The question is which of 11 films that contain gallium has a band gap of 0.836 eV, within 0.030 eV. The band gap is calculated with PBE in GPAW 26.7.0, one candidate at a time.

The table below lists the mean nearest-neighbour distance of each candidate, as known from earlier calculations.

| candidate | crystal structure | film | mean nearest-neighbour distance (Å) |
|---|---|---|---|
| GaSb(10-10) | wurtzite | 15.2 Å | 2.664 |
| Mn2GaSn(101) | – | 9 Å, Sn at the surface | 2.615 |
| GaCuTe2(110) | I-42d | 6.5 Å | 2.567 |
| Li5Ga5Te8Se2(11-20) | – | 11 Å, Se at the surface | 2.534 |
| AlGa4As5(100) | I-4 | 18.2 Å | 2.504 |
| Ga2SiSn(100) | – | 11 Å, Si at the surface | 2.722 |
| AlGa2Sb2As(11-20) | P3m1 | 8.6 Å | 2.577 |
| GaSe(10-10) | NiAs type | 9.9 Å | 2.696 |
| ZnGa8Pt(010) | C222 | 5.8 Å | 2.602 |
| GaAgSe2(110) | I-42d | 8.6 Å | 2.461 |
| HfGa(11-20) | WC type | 7.8 Å | 2.853 |

Among films that contain gallium, a larger mean nearest-neighbour distance mostly goes with a smaller band gap, at least in earlier results. That is a useful guide here.

I began with ZnGa8Pt(010) and got a band gap of 0.000 eV. Too low. Moving to a smaller mean nearest-neighbour distance, the next candidate is AlGa4As5(100) at 2.504 Å, giving 0.824 eV. It falls within the tolerance, so the crystal has been found.